The task is to determine the biaxial strain in the (0001) plane that brings the volume per atom of BaSrTi2O6 (R3m) to 12.64 Å³, allowing a deviation of 0.04 Å³. Each run is a PBEsol calculation in VASP. Consider only -2, -1, 0, +1 and +2 %, since runs at any other setting are not possible here.

Start with 0 %. The result is 12.26 Å³. The current result is too low. It is known that stretching a crystal usually gives it more volume. The search therefore moves to +1 %, which gives 12.46 Å³. A linear estimate based on the last two runs gives about +1.9 %. At +2 %, the nearest available setting, the result is 12.66 Å³. This meets the target of 12.64 Å³ within the tolerance. The search ends after three runs.